**Finding the strain along [11-20] under uniaxial stress that gives AlCuS2 (P6_3/mmc) the wanted electronic permittivity**

For AlCuS2 (P6_3/mmc), the strain along [11-20] under uniaxial stress is varied until the electronic permittivity is 6.089 within 0.004. Each run is a GAM calculation in VASP 6.6.1. Possible settings: -1.2, 0, +1.2 and +2.4 % only.

First run at +2.4 % gives 6.059. 0 % comes next, because the first run, made at an extreme setting, gave too low a value and left settings on one side only. Result: 6.124. The last two runs give a linear estimate of about +1.3 %. Nearest available: +1.2 %, with 6.087. Close enough to 6.089, and the search stops here.